The aim is to find, among 11 films with (100) faces that contain nitrogen, a crystal whose ionisation energy is within 0.1 eV of 5.7 eV. Each candidate is calculated in turn with PBE in Quantum ESPRESSO 7.5.

The table lists the band gap of each candidate from previous calculations.

```
candidate        crystal structure                     film  band gap (eV)
GaAlN2(100)                 Pca2_1                    5.5 Å            2.2
Al2GaAs2N(100)                Imm2                    3.8 Å            2.1
Al2Ga3InN6(100)                  –  10 Å, In at the surface            1.5
Al2GaInN4(100)                 I-4                   11.5 Å            0.4
GaIn2N3(100)                 I-4m2                    3.4 Å            0.9
SiGeN2O(100)                  P2_1                    9.7 Å            2.8
SrSnN2(100)                 P4/nmm                    8.0 Å            0.2
GaIn2As2N(100)                Imm2                    5.9 Å            0.7
Si2CN4(100)                   Aea2                    8.3 Å            3.6
Sc5GaN6(100)                  C2/m                   13.5 Å            0.3
Ga3As2N(100)                  Imm2                    7.6 Å            1.2
```

For films with (100) faces that contain nitrogen, earlier results indicate that the ionisation energy is mostly higher where the band gap is larger. This guides the choice.

We start with Al2Ga3InN6(100), whose ionisation energy comes out as 5.5 eV.

Too low. The next candidate has a larger band gap: Al2GaAs2N(100), at 2.1 eV, gives 5.7 eV.

The search therefore ends here, with this crystal as the one sought.